### The pressure at which Zr2Ni (I4/mcm) reaches a given lattice parameter a

This part of the data set asks at which pressure the lattice parameter a of Zr2Ni (I4/mcm) reaches 6.4288 Å, within 0.0040 Å. The answer comes from calculations with r2SCAN in the unnamed code. The data set contains runs for 0, 1.5, 3 and 6 GPa, and for no other settings.

The search starts at 1.5 GPa, where the result is 6.4490 Å.

So far the value is too high. It is known that pressure usually shortens the lattice parameters. This points to 3 GPa as the next setting, and the run there gives 6.4287 Å.

The result is within the tolerance, so the search stops here.

For exactly 6.4288 Å, interpolation between the runs gives a setting of about 2.99 GPa.